## Finding the share of S replaced by Se that gives PbS (rock salt) a chosen volume per atom

At which share of S replaced by Se does the volume per atom of PbS (rock salt) reach 26.2 Å³, within 0.1 Å³? We answer this with LDA calculations in GPAW. We can run the calculation only at 0, 25, 50, 75 and 100 %.

At 75 %, the starting point, the calculation yields 26.8 Å³. The value exceeds the target, and one point alone gives no direction. We therefore run at 100 % and find 27.4 Å³. Drawing a straight line through the last two results, we expect the target at about 50 %. The nearest setting we can use is 50 %, which yields 26.2 Å³. With this value inside the tolerance, the search stops. It takes three runs in all.